# Protocol: the thickness of a film with (001) faces needed for a target band gap of Li4PH (I4_1/a)

I want to find the thickness of a film with (001) faces at which Li4PH (I4_1/a) has a band gap of 2.29 eV, within 0.01 eV. For this, I run HSE06@PBE calculations in GPAW 26.7.0. All structures used here had first been relaxed with r2SCAN. The set of settings I can compute is fixed to 6, 9, 12.1 and 15.1 Å, and no other setting can be checked.

Run 1 is at 15.1 Å. It gives 2.05 eV. Because the starting setting was already at the edge of the range and its result was too low, the search can only move in one direction. I take 12.1 Å and obtain 2.06 eV. Moving in the same direction, I run next at 6 Å and obtain 2.29 eV. That meets the target of 2.29 eV within the tolerance, and the search ends after three runs.